## Finding the biaxial strain in the (100) plane that gives TiPd (Pmma) a chosen Fermi velocity

Using LDA in FLEUR MaX-R8.1, we look for the biaxial strain in the (100) plane that brings the Fermi velocity of TiPd (Pmma) to 3.03 ×10⁵ m/s, within 0.02 ×10⁵ m/s. Before these calculations, we relax the crystal structures with r2SCAN. Here the calculation accepts only a few settings, namely -1.2, 0, +1.2 and +2.4 %.

We begin at +2.4 %, which gives 2.69 ×10⁵ m/s. Our first choice is the setting at one end of the range, and the result is too low. Only one side is left to search. We continue with 0 %, which gives 2.89 ×10⁵ m/s.

We fit a straight line to the last two runs and read off about -1.7 %. The run at -1.2 %, nearest to that, gives 3.03 ×10⁵ m/s. That value lies close enough to the target, 3.03 ×10⁵ m/s, and we stop after three runs.

We now collect the runs above in one table, keeping the order in which they ran.

```
strain (%)  mean Fermi velocity (×10⁵ m/s)
2.4                                   2.69
0                                     2.89
-1.2                                  3.03
```